Which of 15 crystals of space group P-3m1 that contain sulfur has a shear modulus of 29.6 GPa, to within 1.0 GPa? We calculate the shear modulus one candidate at a time with PET-OMat-S in UPET.

The table below lists the volume per atom of each candidate, taken from earlier calculations.

| candidate | volume per atom (Å³) |
|---|---|
| Sn2PbSe2S | 27.510 |
| Cs2BaTiS4 | 30.142 |
| Cd2SnS3 | 22.239 |
| Cs2BaHfS4 | 31.165 |
| Nb2AlAsS4 | 19.100 |
| MgSn2Se2S | 24.747 |
| SnPb2S3 | 26.341 |
| Nb2InAsS4 | 20.461 |
| La2TeS2 | 30.548 |
| GeSn2S3 | 23.300 |
| Ba2MgS3 | 27.805 |
| MgPb2Se2S | 25.944 |
| Sr2MgS3 | 24.272 |
| Hf4BS2N | 15.187 |
| Cs2BaZrS4 | 31.579 |

Among crystals of space group P-3m1 that contain sulfur, a larger volume per atom has in earlier results mostly gone with a lower shear modulus, and we use this to pick the next candidate.

We start with La2TeS2, which gives 21.8 GPa. This is too low, so we go to a crystal with a smaller volume per atom: Ba2MgS3, whose volume per atom is 27.805 Å³. It gives 19.4 GPa. With Ba2MgS3, we moved away from the target, which the rule of thumb did not predict. The volume per atom alone does not decide the outcome. The search continues. We need a higher value, so we choose MgPb2Se2S with its smaller volume per atom of 25.944 Å³. It gives 26.0 GPa. A straight line through the last two points reaches the target at a volume per atom near 24.929 Å³. The best match left is MgSn2Se2S, with a volume per atom of 24.747 Å³, which gives 25.7 GPa. This goes against the rule of thumb, since MgSn2Se2S moved away from the target. The volume per atom is clearly not the only factor, and the search goes on. Since the value is too low, we move to Sr2MgS3, which has a smaller volume per atom (24.272 Å³). The result is 29.5 GPa. The search ends here, since this crystal is the one sought.